Problem: find the share of Ti replaced by Hf at which the shear modulus of TiB2 (P6/mmm) reaches 249.5 GPa within 2.0 GPa. The shear modulus is calculated with PET-OMAD-S in UPET 0.3.1. Runs can be performed at 0, 25, 50, 75 and 100 %, and at no other setting.

A first calculation at 100 % returns 207.8 GPa. With 50 %, the next run gives 222.1 GPa. This setting was chosen because the first run, made at the outermost available setting, gave a value below the target, which leaves settings on one side only. The last step moved in the right direction but not far enough, so the next run is at 0 %, further on. It gives 248.4 GPa. The deviation from 249.5 GPa is within the tolerance. The search is complete after three runs.